### Finding a crystal with the right formation energy among crystals that contain scandium

We have 9 crystals that contain scandium, and we want the one whose formation energy comes to -0.8548 eV/atom, give or take 0.1000 eV/atom. Each candidate gets its own PBE calculation in GPAW. We don't have to calculate the mean atomic mass. It is already known for all candidates:

| candidate | structure | mean atomic mass (u) |
|---|---|---|
| Sc2GeTe4 | Cmme | 96.13 |
| ScAg2 | I4/mmm | 86.90 |
| ScAl2BN4 | Pm | 20.72 |
| Rb2ScInF6 | Fm-3m | 44.47 |
| ScZnAu | P6_3/mmc | 102.44 |
| ScTaSi2O8 | I-4m2 | 34.17 |
| ScBiN2 | C2/m | 70.49 |
| Y2ScIn2N5 | Immm | 52.24 |
| ScGeSbTe4 | Cmme | 107.11 |

To choose the next candidate, we lean on earlier results for crystals that contain scandium, which show that those with a higher mean atomic mass mostly have a higher formation energy.

First up is ScTaSi2O8, with a formation energy of -2.8807 eV/atom.

As the result falls short of the target, Sc2GeTe4, with a higher mean atomic mass of 96.13 u, is calculated next and gives -0.8064 eV/atom.

So Sc2GeTe4 is our crystal, with -0.8064 eV/atom, close enough to -0.8548 eV/atom. We needed two runs.